Runs with rigid-ion Morse in LAMMPS are used to find the strain along [11-20] under uniaxial stress at which the volume per atom of ZnSnO3 (R3c) equals 10.928 Å³ within 0.010 Å³. Calculations are available only at the following settings: -2, -1, 0, +1 and +2 %.

The first run, at 0 %, gives 11.030 Å³. So far the result is too high. It is known that stretching a crystal usually gives it more volume. The search therefore continues with −2 % and obtains 10.931 Å³. That falls within the tolerance, which ends the search. It took two runs in total.